# Biaxial strain in the (100) plane required for a target strain normal to the plane in WMo2 (Fmmm)

The question was at which biaxial strain in the (100) plane the strain normal to the plane of WMo2 (Fmmm) reached -1.3 %, within 0.2 %. It was answered with EAM calculations in LAMMPS. Runs were available for -2, -1, +1 and +2 %, and only for these.

The run at -2 % came first and yielded 1.7 %. The value so far was too high. Because a crystal that is stretched in a plane usually gets thinner across it, the next run used -1 %, which gave 0.8 %. From the last two runs, a linear estimate placed the target near +1.3 %. Since +1 % was the closest available setting, it was used, giving -0.7 %. A straight line through the last two runs reached the target at about +1.8 %. The nearest available setting was +2 %, which gave -1.4 %. Since this met the target within the tolerance, the search was complete after four runs.

The table below lists each run described above, in chronological order.

| strain (%) | normal strain (%) |
|---|---|
| -2 | 1.7 |
| -1 | 0.8 |
| 1 | -0.7 |
| 2 | -1.4 |